## Volume per atom of C (P6_3/mmc) as a function of biaxial strain in the (0001) plane

At what biaxial strain in the (0001) plane does the volume per atom of C (P6_3/mmc) come to 5.897 Å³, within 0.020 Å³? Calculations with MACE-MPA-0 in MACE answer this. Results are available solely for -2, -1, 0, +1 and +2 %.

The first run, at 0 %, gives 5.783 Å³.

With the current value too low, the search moves to +1 %, because stretching a crystal usually gives it more volume. This setting gives 5.899 Å³.

The result matches the target of 5.897 Å³ within the tolerance, so the search ends after two runs.